**Worked example: the pressure at which AlBN2 (Pmm2) reaches a given band gap**

Here the pressure is varied until the band gap of AlBN2 (Pmm2) lies within 0.007 eV of 2.923 eV. Every run uses r2SCAN+D3(BJ) and the program VASP 6.6.1. We are restricted to the settings 0, 1.5, 3 and 4.5 GPa, since runs are possible at these and at no others.

The opening run is made at 3 GPa, and it returns 3.025 eV. This is too high, and a single run cannot tell us which way to go, so a second run is made at 1.5 GPa. It gives 2.979 eV.

A linear estimate from the last two runs puts the target at roughly -0.3 GPa. The nearest setting we can use is 0 GPa, and there the result is 2.924 eV. This is within the tolerance, so the search stops here.